Which of the crystals that contain silicon has the wanted minimum direct gap

The task: among 10 crystals that contain silicon, find one with a minimum direct gap of 0.50 eV, give or take 0.10 eV. Each candidate is calculated separately with LDA, using GPAW 26.7.0. Here is the volume per atom of each candidate, taken from earlier calculations.

```
candidate,structure,volume per atom (Å³)
Si7Ge,P-4m2,20.041
SiGeSn2O8,C2/m,10.067
VCoSi,half-Heusler,12.578
TaAlSiGeO8,I-4m2,9.898
Si3Ge3N8,P-6,11.253
HfSiO4,Cmmm,9.969
ScAuSi,half-Heusler,18.656
TiSiO4,I-4m2,9.872
HfNiSi,half-Heusler,15.270
Si5Ge3,Amm2,20.627
```

For crystals that contain silicon, earlier results show the volume per atom and the minimum direct gap mostly moving in opposite directions, so a larger volume per atom suggests a smaller minimum direct gap. That guides our choice. The first candidate is SiGeSn2O8. Its minimum direct gap comes out as 1.65 eV. Since the result exceeds the target, the next candidate has a larger volume per atom. This is HfNiSi (15.270 Å³), which gives 1.05 eV. A straight line through the last two results puts the target at a volume per atom of about 20.039 Å³. Of the remaining candidates, Si7Ge comes nearest (20.041 Å³), and it gives 0.53 eV. This crystal fits the target, and the search is done.